At which strain along [010] under uniaxial stress does the uniaxial stress of Ag3Au3Sn2 (Pmm2) come to 0.649 GPa, within 0.090 GPa? This is determined here by calculations with PET-OMAD-S, carried out in UPET 0.3.1. Only the settings -1.6, -0.8, +0.8 and +1.6 % were available for the runs.

The first run, at -1.6 %, gives -1.157 GPa. At this point the result is too low. It is known that more stretching needs more tensile stress. This points the search toward -0.8 %, where the value is -0.526 GPa. According to a straight line through the previous two runs, the target lies at about +0.69 %. At +0.8 %, the setting closest to this, the calculation gives 0.493 GPa. The last step brought the value closer but not far enough, so +1.6 % is tried next, with a result of 0.920 GPa. Both neighbouring settings, +0.8 % and +1.6 %, miss the tolerance, although the target of 0.649 GPa lies between their results. The search therefore reports +0.8 % as the closest, with 0.493 GPa. Interpolating linearly between the two results gives an estimate of about +1.09 %.